For AlAs (zinc blende), the transverse strain depends on the strain along [110] under uniaxial stress. The aim is a transverse strain of 0.4 %, within 0.1 %. We calculate it with PBEsol in the unnamed code. Only the settings -3, -1.5, +1.5 and +3 % can be computed. Values between them are not available.

At +3 %, the starting point, the value is -0.8 %. So far the result is too low. It is known that a crystal that is stretched in one direction usually shrinks across it. The search therefore moves to -1.5 %. The value there is 0.4 %. That value falls within the tolerance, and the search stops here.